Worked example: the biaxial strain in the (001) plane at which ZnCd2WN4 (Pc) reaches a given strain normal to the plane

The task is to find the biaxial strain in the (001) plane at which ZnCd2WN4 (Pc) has a strain normal to the plane of -1.6 %, within 0.2 %. Each trial is a SevenNet-0 calculation in SevenNet. It should be borne in mind that the computations are limited to -1.5, -0.75, +0.75 and +1.5 %.

Starting at -1.5 %, the result is 1.6 %. Our value is too high at this stage. Since a crystal that is stretched in a plane usually gets thinner across it, the next setting to try is -0.75 %, and it gives 0.8 %.

From a linear estimate, about +1.50 % should hit the target. The closest available setting is +1.5 %, and its result is -1.6 %. The value is now close enough to -1.6 %, and no further runs are needed.